## Step by step: choosing the thickness of a film with (110) faces for a wanted minimum direct gap in NbNO (I4_1md)

For NbNO (I4_1md), we looked for the thickness of a film with (110) faces at which the minimum direct gap was 1.638 eV, give or take 0.010 eV. We ran PBEsol in VASP at one setting after another. All structures had been relaxed with PBE before we ran the calculations described here. We could only run calculations at 5.6, 7, 8.4 and 9.7 Å, so we limited the search to these settings.

Our first run was at 7 Å. It gave 1.859 eV.
The result was too high. With only one point we could not know which way to go, so a second run at 8.4 Å followed. It gave 1.709 eV.
That step was in the right direction but too short, so we continued to 9.7 Å. It gave 1.639 eV.
That was close enough, and the search ended here.